**The lattice parameter b of ZrNbV2Si4 (Pmm2) as a function of pressure**

The question here: at what pressure does the lattice parameter b of ZrNbV2Si4 (Pmm2) reach 7.09 Å, within 0.01 Å? We answer it with PBEsol calculations in VASP. Only the settings 0, 4, 8 and 12 GPa can actually be computed here.

A first run at 12 GPa comes out at 7.03 Å. We are too low at the moment. Recall that pressure usually shortens the lattice parameters. Following that, we try 8 GPa next, which gives 7.07 Å.

The direction was right, but we are not there yet. At 4 GPa, further on, we get 7.12 Å. So the search ends without a match. Between 4 GPa and 8 GPa the result crosses 7.09 Å, yet both results miss the tolerance. We report 8 GPa, which gives 7.07 Å, as the closest. A linear estimate puts the target at about 6.4 GPa.